For Ga2AsN (P3m1), the task is to find the biaxial strain in the (0001) plane at which the mean nearest-neighbour distance equals 2.116 Å to within 0.001 Å. The runs below are r2SCAN calculations done in VASP. The set of allowed settings is limited to -2.4, -1.2, 0, +1.2 and +2.4 %.

A first calculation at +1.2 % yields 2.121 Å. To correct a value that is too high, we use the fact that stretching a crystal usually moves its atoms apart. This leads to -1.2 %, and the run gives 2.110 Å.

A linear estimate from the last two runs puts the target near +0.1 %. The nearest setting we can use is 0 %. It gives 2.116 Å. Since this is close enough to 2.116 Å, the search is complete.